To find the biaxial strain in the (010) plane at which LaScSi2O7 (C2) attains an effective electron mass of 2.272 mₑ, within 0.009 mₑ, we performed a series of r2SCAN calculations with VASP 6.6.1. Since runs are possible only at 0, +0.8, +1.6 and +2.4 %, the answer is restricted to these values.

The first calculation, at 0 %, gives 2.084 mₑ.

With the first run at the edge of the range giving too low a value, the search could continue in one direction only, and the run at +1.6 % then gave 2.197 mₑ.

Drawing a straight line through the last two points suggests that the target is reached at roughly +2.66 %. At the nearest available setting, +2.4 %, the calculation yields 2.270 mₑ.

The result is thus within the tolerance, and the search concluded after three runs in total.